Calculations with PBE, performed in VASP 6.6.1, are used to locate the strain along [100] under uniaxial stress at which AlIn3Sb4 (Pm) has a density of 5.150 g/cm³, within 0.005 g/cm³. Calculations are available only at the following settings: -2, -1, 0, +1 and +2 %.

At 0 %, the starting point, the calculation returns 5.114 g/cm³. It is well established that stretching a crystal usually lowers its density. As the current result was too low, the setting -1 % was the sensible next choice, and it returned 5.135 g/cm³. A straight line through the last two runs reaches the target at about -1.7 %. The nearest available setting is -2 %, which gives 5.160 g/cm³. None of the available settings reproduces 5.150 g/cm³ within the tolerance. The two adjacent settings -2 % and -1 % give results on either side of it. The closest is -2 %, at 5.160 g/cm³, while a straight line drawn between the two results crosses the target at approximately -1.6 %.